The question here is which of 12 crystals that contain indium has an isotopically pure lattice thermal conductivity at 300 K of 26.20 W/(m K), within 2.00 W/(m K). The isotopically pure lattice thermal conductivity at 300 K was calculated with PET-OMat-S in UPET, for one candidate at a time. We list below the mean atomic mass of all candidates, which is known beforehand.

| candidate | mean atomic mass (u) |
|---|---|
| AlGa2InP4 (Amm2) | 50.64 |
| Al2In2AsP3 (P3m1) | 56.43 |
| Al2In2AsP3 (Amm2) | 56.43 |
| ScInN2 (P-4m2) | 46.95 |
| InBi (wurtzite) | 161.90 |
| GaIn3P4 (P3m1) | 67.26 |
| MgIn2Se4 (I-42m) | 81.40 |
| AlGa2In2P5 (I-4m2) | 55.09 |
| Al2In3N5 (I-4m2) | 46.85 |
| Al3Ga2InP6 (P3m1) | 43.42 |
| Al2InSb2As (I-4m2) | 81.20 |
| In3P2N (I-4m2) | 70.07 |

For crystals that contain indium, earlier results indicate that the isotopically pure lattice thermal conductivity at 300 K is mostly lower where the mean atomic mass is higher. The choice of candidates follows this trend.

1. Starting with InBi, we obtain an isotopically pure lattice thermal conductivity at 300 K of 5.24 W/(m K).
2. The value lies below the target. A crystal with a lower mean atomic mass is therefore next: MgIn2Se4, whose mean atomic mass is 81.40 u. It gives 5.17 W/(m K).
3. The rule of thumb fails for MgIn2Se4, whose result lies further from the target. The mean atomic mass alone does not determine the outcome, so we proceed with further candidates. Since the result is too low, we moved to a lower mean atomic mass and calculated Al3Ga2InP6 (43.42 u), obtaining 29.13 W/(m K).
4. From the last two results, a straight line suggests a mean atomic mass of about 48.06 u. The nearest candidate still available is ScInN2, with 46.95 u, and its result is 56.25 W/(m K).
5. For ScInN2, the value moved away from the target instead of toward it. Clearly the mean atomic mass is not the only factor, but the search goes on. Since the result is too high, we moved to a higher mean atomic mass and calculated Al2InSb2As (81.20 u), obtaining 10.74 W/(m K).
6. A straight line through the last two results puts the target at a mean atomic mass of about 69.57 u. Of the candidates left, In3P2N comes nearest (70.07 u), and it gives 26.73 W/(m K).

This crystal is the one we were looking for, and the search ends here.